### Volume per atom of V12AlSn3 (Pmmm) as a function of pressure

At what pressure is the volume per atom of V12AlSn3 (Pmmm) equal to 13.406 Å³, within 0.070 Å³? r2SCAN calculations in VASP give the answer. Calculations can be done at 0, 5, 10 and 20 GPa and at no other setting.

The search starts at 0 GPa, with a result of 14.735 Å³. So far the result is too high. Because pressure lowers the volume per atom, the search moves to 5 GPa, which gives 14.337 Å³. The last two results, joined by a straight line, hit the target at about 16.7 GPa. A run at 20 GPa, the nearest setting, gives 13.402 Å³. Close enough to the target. Search finished after three runs.